Among 11 crystals of space group R-3c, we seek a heat capacity at 300 K of 22.9 J/(K·mol of atoms), allowing a deviation of 0.3 J/(K·mol of atoms). Calculations with PET-OMAD-S in UPET 0.3.1 proceed one candidate at a time.

Before any calculation, we have the mean atomic mass of every candidate, as follows.

```
candidate  mean atomic mass (u)
In2Se3                     93.3
In2S3                      65.2
Ti2O3                      28.7
Al2S3                      30.0
AlH3                        7.5
NaNO3                      17.0
Al2O3                      20.4
Ga2S3                      47.1
AlCl3                      33.3
LiNO3                      13.8
Ga2Se3                     75.3
```

Earlier results for crystals of space group R-3c show that those with a higher mean atomic mass mostly have a higher heat capacity at 300 K. This guides the choice of candidates.

The first candidate is Al2O3, and its heat capacity at 300 K comes out as 16.3 J/(K·mol of atoms). Since the result falls short of the target, the next candidate has a higher mean atomic mass. We take In2S3 (65.2 u) and find 23.4 J/(K·mol of atoms). Since the result exceeds the target, the next candidate has a lower mean atomic mass. We take Ga2S3 (47.1 u) and find 23.1 J/(K·mol of atoms). Here the result agrees with the target of 22.9 J/(K·mol of atoms), which identifies this crystal as the one sought.